### Search among indium-doped crystals for a prescribed change in volume per atom

Which of 10 indium-doped crystals has a change in volume per atom of 1.95 % within 0.09 %? To answer this, the change in volume per atom was calculated candidate by candidate using LDA in CP2K 2026.2.

Earlier calculations give the following values of the distance to the site's neighbours for the candidates.

| candidate | crystal structure | defect | mean distance to neighbours (Å) |
|---|---|---|---|
| MoSnSe4 | P-6m2 | In-doped, cell of 24 atoms | 2.680 |
| Pb2SeS | R-3m | In-doped, cell of 28 atoms | 2.842 |
| Ge2As2Te5 | P-3m1 | In-doped, cell of 36 atoms | 2.986 |
| Mg2Ge | antifluorite | In-doped, cell of 24 atoms | 2.788 |
| GaAgTe2 | I-42d | In-doped, cell of 32 atoms | 2.774 |
| ZnCu2GeS4 | I-42m | In-doped, cell of 40 atoms | 2.482 |
| MgCdS2 | R-3m | In-doped, cell of 28 atoms | 2.669 |
| Cu2HgSiSe4 | I-4 | In-doped, cell of 32 atoms | 2.566 |
| GeSb2Te4 | R3m | In-doped, cell of 28 atoms | 2.918 |
| Ge2Sn | P3m1 | In-doped, cell of 24 atoms | 2.586 |

For indium-doped crystals, earlier results indicate that the change in volume per atom tends to be smaller when the distance to the site's neighbours is larger. This was used to select the next candidate.

The first candidate is In-doped Pb2SeS, with a change in volume per atom of −0.97 %. Too low. Moving to a smaller distance to the site's neighbours, the next candidate is In-doped Cu2HgSiSe4 (2.566 Å), which yields 1.94 %. The target is met by In-doped Cu2HgSiSe4, which gives 1.94 %. The search took two runs.